The question here is which of 14 crystals of three elements has a maximum zone-centre phonon frequency without LO shift of 298.5 cm⁻¹, within 3.0 cm⁻¹. The maximum zone-centre phonon frequency without LO shift is calculated with EAM in LAMMPS, one candidate at a time. Earlier calculations provide the volume per atom of each candidate, and we list these values here.

| candidate | volume per atom (Å³) |
|---|---|
| FeCoPd2 (P4/mmm) | 13.3 |
| CoCuAg2 (P4/mmm) | 14.6 |
| FeNi2Pd (P4/mmm) | 12.3 |
| Fe2NiPt (I4/mmm) | 11.8 |
| Co3Ni3Pt2 (P-4m2) | 11.6 |
| FeCo2Ni (Pmm2) | 11.2 |
| Ti4Al7Pt (Pmmm) | 16.8 |
| Fe2CoNi (Pmm2) | 11.4 |
| TiAg2Au (P4/mmm) | 17.5 |
| Fe2Pd3Pt3 (P4mm) | 13.9 |
| CoNiPt (P3m1) | 12.2 |
| Fe2Co3Ni3 (P-4m2) | 11.2 |
| Fe6AgPt (P4/mmm) | 12.8 |
| Ta2Al5Ag (P4/mmm) | 16.9 |

The choice is guided by a trend seen in earlier results for crystals of three elements: a larger volume per atom mostly comes with a lower maximum zone-centre phonon frequency without LO shift. We begin with Ta2Al5Ag, which gives 284.4 cm⁻¹. This is too low, so we turn to a crystal with a smaller volume per atom: Ti4Al7Pt, with 16.8 Å³. It gives 296.5 cm⁻¹. It matches the target of 298.5 cm⁻¹, and the search stops with this crystal.